The question here is which biaxial strain in the (010) plane gives ZrHf3 (Pmm2) a Fermi velocity of 3.37 ×10⁵ m/s, within 0.02 ×10⁵ m/s, and we settled it with PBEsol calculations in the unnamed plane-wave code. The available runs are restricted to -2.4, -1.2, 0, +1.2 and +2.4 %, and intermediate settings were not computed.

A first calculation at 0 % yields 3.25 ×10⁵ m/s.

This is too low, and since one run does not show which way to go, we made a second run at +1.2 %, which gives 3.36 ×10⁵ m/s.

With this the target of 3.37 ×10⁵ m/s is met within the tolerance, and the search is complete.